Which of 11 crystals that contain arsenic has a density of 3.88 g/cm³, within 0.10 g/cm³? To find out, we calculate the density with revPBE+D3(BJ) in CP2K for one candidate after another. The mean atomic mass of each candidate is already known and is listed below.

| candidate | structure | mean atomic mass (u) |
|---|---|---|
| Al3In3As4N2 | P3m1 | 62.76 |
| As2S3 | C2/m | 49.20 |
| AlB2AsN2 | Cm | 25.26 |
| AlIn2AsP2 | Cm | 65.58 |
| SrSn2As2 | R-3m | 94.98 |
| MgGeAs2 | I-42d | 61.69 |
| InBAs2 | R3m | 68.87 |
| As2Se3 | C2/m | 77.35 |
| LaAs | rock salt | 106.92 |
| As2Te3 | C2/m | 106.53 |
| Mg2As2O7 | C2/m | 28.22 |

We rely on a trend seen in earlier results for crystals that contain arsenic. Those with a higher mean atomic mass mostly have a higher density.

The search begins with AlIn2AsP2, and the result is 4.50 g/cm³. The result lies above the target, so the search moves to a lower mean atomic mass. As2S3, at 49.20 u, gives 4.22 g/cm³. A linear estimate from the last two results points to a mean atomic mass of about 29.31 u. The closest candidate left is Mg2As2O7, at 28.22 u. It gives 3.84 g/cm³. This is the crystal we were looking for, and the search ends here.